### Finding the biaxial strain in the (0001) plane at which GaInP2 (P3m1) reaches a target density

To locate the biaxial strain in the (0001) plane at which GaInP2 (P3m1) attains a density of 4.573 g/cm³ within 0.020 g/cm³, we performed r2SCAN calculations in the unnamed plane-wave code at several settings. Within the present set of calculations, the setting can take only the values -4.5, -3, -1.5 and 0 %, and values in between are not accessible.

The search opens with a run at -3 %, which gives 4.670 g/cm³. As the current result is too high and stretching a crystal usually lowers its density, the search continues on the side this indicates, with 0 %. That run gives 4.454 g/cm³. The linear estimate from the last two runs places the target at roughly -1.7 %, so the next run is made at -1.5 %, the nearest setting available. It gives 4.560 g/cm³. This lies within the tolerance around the target of 4.573 g/cm³, so the search ends here after three runs.